The question here is which biaxial strain in the (001) plane brings the median optical transition energy of Mg3BN3 (P4/mmm) to 9.117 eV within 0.020 eV, and we address it with HSE12s in VASP. The calculations start from structures that had already been relaxed with HSE06. Runs were possible at -2, -1, 0, +1 and +2 % and at no other settings, which limits the question to these points.

Starting at 0 %, the calculation returns 9.312 eV. Since the value is too high and one point gives no direction, we try +1 % next, which yields 9.224 eV. A linear estimate from the last two runs points to about +2.2 %, so we run at +2 %, the closest available setting, and obtain 9.130 eV. This lies within the tolerance, so the search ends here.